## Required strain along [11-20] under uniaxial stress for a given volume per atom of TiCr3Al2C2 (P3m1)

This memo records a search for the strain along [11-20] under uniaxial stress at which TiCr3Al2C2 (P3m1) reaches a volume per atom of 11.595 Å³, give or take 0.010 Å³. All runs use PBEsol in VASP. For this check, calculations are possible at 0, +1, +2 and +3 % only, and I cannot add intermediate settings.

The first run, at +2 %, gives 11.532 Å³.

Status: the value is too low. From physics, stretching a crystal usually gives it more volume. I therefore ran +3 % next, which returned 11.596 Å³. That meets the target within tolerance. I ended the search after two runs.